We searched for the strain along [100] under uniaxial stress that brings the density of NbWMo2S8 (Pmm2) to 5.48 g/cm³ within 0.01 g/cm³, calculating each setting with rev-vdW-DF2 in VASP. The available runs are restricted to 0, +0.8, +1.6 and +2.4 %, and intermediate settings were not computed.

We started at +2.4 %, which gives 5.46 g/cm³. So far the result is too low. Because stretching a crystal usually lowers its density, the search continued with +0.8 % and obtained 5.51 g/cm³. A linear estimate from the last two runs points to about +1.76 %. We used +1.6 %, as near to this as possible, and found 5.48 g/cm³. The target, 5.48 g/cm³, is thus reached within the tolerance after three runs, and the search ends.